# The maximum zone-centre phonon frequency without LO shift of MnIn2O4 (spinel) as a function of biaxial strain in the (001) plane

The aim is to find the biaxial strain in the (001) plane that brings the maximum zone-centre phonon frequency without LO shift of MnIn2O4 (spinel) to 541.8 cm⁻¹ within 0.9 cm⁻¹, using PET-OMat-S calculations performed in UPET. The available runs are restricted to the settings -1.5, -0.75, 0, +0.75 and +1.5 %.

At 0 %, the first run yields 552.0 cm⁻¹. As the value is too high and its dependence on the setting is not yet known, the next run is placed at −0.75 %. It gives 555.9 cm⁻¹.

Drawing a straight line through the two most recent results gives about +1.96 % for the target. The run at +1.5 %, the nearest available setting, gives 542.4 cm⁻¹. The value is within the tolerance of the target, so the search stops here, after three runs in total.